### AlPt (P2_13): adjusting pressure to reach a chosen volume per atom

This section searches for the pressure that brings the volume per atom of AlPt (P2_13) to 14.37 Å³, within 0.02 Å³. All runs use PET-OMat-S in UPET 0.3.1. Our runs are limited to the settings 0, 1.5, 3 and 6 GPa.

We begin with a run at 0 GPa, which gives 14.83 Å³. So far the result is too high. We know that pressure lowers the volume per atom. This points to 3 GPa, which yields 14.59 Å³. A linear estimate from the last two points puts the target at about 5.8 GPa. The closest setting available is 6 GPa, and it yields 14.38 Å³. The result falls within the tolerance, so no further run is needed.